Calculations with PBEsol in the unnamed plane-wave code are used to find which of 13 crystals that contain cadmium has a band gap of 1.19 eV, within 0.07 eV. They are made for one candidate at a time.

Previous calculations provide the formation energy for all candidates. They are shown in the table that follows.

```
candidate           formation energy (eV/atom)
La2MnCdO6 (R-3)                        -2.5366
Cd5TeSe4 (I-4m2)                       -0.5217
Cd8CuPt3 (Pm-3m)                       -0.0935
MgZn2CdTe4 (Pm)                        -0.4774
MgCdTeS (Cm)                           -0.8094
LuVCd (Fmm2)                            0.1584
Rb4CdAsP (R3m)                         -0.3453
Mg2ZnCdSe4 (P3m1)                      -0.8995
Cd3BrCl3F2 (Fmm2)                      -1.3181
ZnCdHgTe3 (Imm2)                       -0.2974
CdAg2GeTe4 (I-42m)                     -0.1083
CdAg2SiS4 (I-42m)                      -0.4662
CdIrSi3 (I4mm)                         -0.1744
```

In earlier results for crystals that contain cadmium, the crystals whose formation energy is higher mostly have a band gap that is smaller. This trend guides the choice.

The search starts with Cd3BrCl3F2. Its band gap is 2.27 eV.

Since the value is too high, the next candidate is ZnCdHgTe3, with a higher formation energy of -0.2974 eV/atom. Its result is 0.22 eV.

Joining the last two results by a straight line, we expect the target at a formation energy of about -0.7804 eV/atom. Among those left, MgCdTeS (-0.8094 eV/atom) is nearest and gives 1.17 eV.

Since the result is within the tolerance, the search has found its crystal.